Problem: among 8 films with (11-20) faces, find one with an ionisation energy within 0.1 eV of 5.6 eV. Method: PBEsol, in SIESTA, calculating one candidate after another. A relaxation with LDA preceded these calculations and provided the crystal structures. The table below lists the band gap for each candidate, taken from earlier calculations.

```
candidate            crystal structure                    film  band gap (eV)
GaAuTe2(11-20)                    P3m1                   6.6 Å            0.4
In4As3N(11-20)                     R3m                  10.2 Å            0.4
Y2ScInN4(11-20)                   R-3m                   8.3 Å            0.6
Y2Ga5In3N10(11-20)                   –   8 Å, Y at the surface            1.4
Zn5TeSe4(11-20)                    R3m                   6.0 Å            1.9
LiNbO3(11-20)                      R3c                   7.6 Å            2.6
ScInO3(11-20)                      R-3                  10.7 Å            2.4
Sc2Ga5In3N10(11-20)                  –  8 Å, Sc at the surface            1.6
```

For films with (11-20) faces, earlier results suggest that the ionisation energy tends to be higher when the band gap is larger. We let this guide the search.

For the first candidate, Y2ScInN4(11-20), we obtain an ionisation energy of 3.1 eV.

The result is below the target. The next candidate should have a larger band gap, so we take ScInO3(11-20) (2.4 eV) and obtain 6.4 eV.

A straight line through the last two results puts the target at a band gap of about 2.0 eV. Of the remaining crystals, Zn5TeSe4(11-20) comes nearest (1.9 eV), and it gives 5.6 eV.

Zn5TeSe4(11-20) meets the target with 5.6 eV, after three runs.